Task for Zn6CdTe4Se3 (R3m): tune the biaxial strain in the (0001) plane until the volume per atom hits 27.394 Å³, within 0.040 Å³. All runs use Stillinger-Weber in LAMMPS 22 Jul 2025. We can run the calculations only at 0, +1, +2 and +3 %.

Starting point 0 %. Result: 26.509 Å³. We know that stretching a crystal usually gives it more volume. With the value too low, the next setting is +2 %, and it returns 27.109 Å³. A straight line through the last two runs reaches the target at about +2.9 %. The nearest available setting is +3 %, and it gives 27.407 Å³. The value is close enough to 27.394 Å³, so the search closes after three runs.

Below, every run from this note appears in the order of execution.

| strain (%) | volume per atom (Å³) |
|---|---|
| 0 | 26.509 |
| 2 | 27.109 |
| 3 | 27.407 |